For Ga (Cmce), we look for the pressure that gives a maximum zone-centre phonon frequency without LO shift of 245.52 cm⁻¹ within 3.00 cm⁻¹. The maximum zone-centre phonon frequency without LO shift is calculated with PET-OMat-S, using UPET. Runs can be done at 0, 2, 4 and 8 GPa, and at no other setting.

The first setting tried is 0 GPa, which gives 221.06 cm⁻¹. The result of the first run, made at the edge of the range of settings, was below the target. This leaves settings on one side only. Of these, 4 GPa is run next, with the result 251.38 cm⁻¹. Since the target falls between the values at 0 GPa and 4 GPa, we try 2 GPa, between these two settings. The result is 237.98 cm⁻¹. Here the search stops without success. The closest result is 251.38 cm⁻¹, from 4 GPa. It is one of two neighbouring settings, 2 GPa and 4 GPa, whose results lie on either side of the target of 245.52 cm⁻¹. Neither is within the tolerance. A straight line between these two results meets the target at about 3.1 GPa.